Finding the strain along [0001] under uniaxial stress that gives MoSnS4 (P-6m2) a chosen minimum optical phonon frequency

At what strain along [0001] under uniaxial stress does the minimum optical phonon frequency of MoSnS4 (P-6m2) come to 28.04 cm⁻¹, give or take 0.40 cm⁻¹? This search answers the question with PET-OMat-S+D3(BJ) calculations run in UPET. Runs are available at 0, +1.5, +3 and +4.5 % and at no other settings.

A first calculation at 0 % returns 29.44 cm⁻¹. With the first run at a limit of the range and its value too high, the remaining choices all lie on one side. The run at +1.5 % yields 27.87 cm⁻¹. With this result inside the tolerance, we stop after two runs. By interpolation, the setting for exactly 28.04 cm⁻¹ lies at about +1.34 %.